Screening crystals of space group Pm-3 for a chosen lattice parameter a

Here the question was which of 11 crystals of space group Pm-3 reaches a lattice parameter a of 4.8644 Å, to within 0.0100 Å. The candidates were done one after another with r2SCAN in the unnamed code. The mean atomic mass of every candidate was known beforehand. Here it is:

```
candidate,mean atomic mass (u)
Nb6AlIr,97
PtRhMo6,109
IrW7,185
Ta7Ir,182
Nb6CoRh,90
CuPtMo6,104
AgPtMo6,110
V6SnPb,79
V6CoRh,58
PtIrMo6,120
RhIrW6,175
```

A helpful pattern from earlier work on crystals of space group Pm-3 is that those with a higher mean atomic mass mostly have a larger lattice parameter a. We can use that to decide which candidate to try.

The first candidate is IrW7, and its lattice parameter a comes out at 5.0176 Å. Too high, so the next choice is a crystal whose mean atomic mass is lower. That is PtIrMo6, at 120 u, and it comes out at 4.9773 Å. The value is too high. Going to a lower mean atomic mass leads to V6SnPb at 79 u, which gives 4.9629 Å. This is more than the target, which points toward a lower mean atomic mass. V6CoRh, with 58 u, gives 4.6856 Å. So the search ends here with no hit. It is worth seeing how that conclusion is reached. The results and the guiding rule together say the wanted crystal should have a mean atomic mass between 58 u and 79 u, and when I checked the candidates we had not run yet, none of them fell between those values. The closest result was V6SnPb's, at 4.9629 Å.